Using PBE in CP2K, we look for the biaxial strain in the (0001) plane that gives Li2TaNbO6 (R3) a band gap of 3.46 eV, within 0.01 eV. Calculations are available only at the following settings: 0, +1.2, +2.4 and +3.6 %.

We begin at 0 % and obtain 3.51 eV.
A value that is too high at the very edge of the range leaves only one side to search. Of the settings on that side, +1.2 % comes next. It gives 3.49 eV.
Continuing in the same direction to +2.4 %, since the last step fell short, we find 3.45 eV.
With this result inside the tolerance, the search is complete. It took three runs.
Exactly 3.46 eV would lie, by interpolation between the runs, at about +2.10 %.

For reference, the runs are gathered below in the sequence in which they were performed.

```
strain (%)  band gap (eV)
0                    3.51
1.2                  3.49
2.4                  3.45
```